Search among crystals of space group I4mm for a target bulk modulus

Calculations with PET-OMat-S in UPET are run on 13 crystals of space group I4mm, one after the other, until one has a bulk modulus of 266.1 GPa within 7.0 GPa. Earlier calculations provide the volume per atom for all candidates. They are listed here.

```
candidate       volume per atom (Å³)
InFeMo                        15.988
Ni2Pt2Si3Ge                   13.708
GaFeMo                        13.410
Ni6SiS2                       12.168
NbWMoSi6                      14.007
TaNb3Ge4Bi2Sb2                20.132
AgAu5Pt6                      16.668
Nb2V2Si4As3P                  15.196
Ti2NbC2N                      10.492
DyCo2GeSn                     17.670
AlIn2SbP2                     23.682
NaRhGe3                       19.860
ZrTi2CN2                      10.791
```

Earlier results for crystals of space group I4mm show that those with a larger volume per atom mostly have a lower bulk modulus. This guides the choice. A first calculation on NbWMoSi6 gives 192.5 GPa. To bring the value up, a crystal with a smaller volume per atom is chosen. This is Ti2NbC2N (10.492 Å³), which gives 266.3 GPa. This crystal matches the target. No further candidates are needed.